Matching a target shear modulus within crystals of three elements

Among 14 crystals of three elements, the aim is to find one whose shear modulus is 21.9 GPa, within 2.0 GPa. Each candidate is calculated in turn with PBE using SIESTA 5.4.2.

Earlier calculations give the mean nearest-neighbour distance of each candidate, as listed below.

| candidate | structure | mean nearest-neighbour distance (Å) |
|---|---|---|
| CaZnO2 | P-6m2 | 2.19 |
| RbKH2 | R-3m | 2.92 |
| BaHgO2 | R-3m | 2.17 |
| InCuO2 | R-3m | 1.95 |
| Li2InCu | Heusler | 2.73 |
| CaTiO3 | cubic perovskite | 2.11 |
| Li6CS | P-6m2 | 2.19 |
| GaAlAs2 | Pmn2_1 | 2.49 |
| KNa3I4 | Pm-3m | 3.34 |
| KZnF3 | cubic perovskite | 2.24 |
| MgGeN2 | P3m1 | 1.91 |
| AlIn3N4 | P3m1 | 2.08 |
| ScZn2Au | Heusler | 2.77 |
| Al3As2P | I-4m2 | 2.45 |

In earlier results for crystals of three elements, mean nearest-neighbour distance and shear modulus have mostly moved in opposite directions, a larger mean nearest-neighbour distance going with a lower shear modulus. This helps decide which candidate to try. Starting with RbKH2, the shear modulus comes out at 9.4 GPa. That is too low, so a crystal with a smaller mean nearest-neighbour distance comes next: Li2InCu, whose mean nearest-neighbour distance is 2.73 Å. It gives 21.0 GPa. With this result the target is met, and the search among the crystals is complete.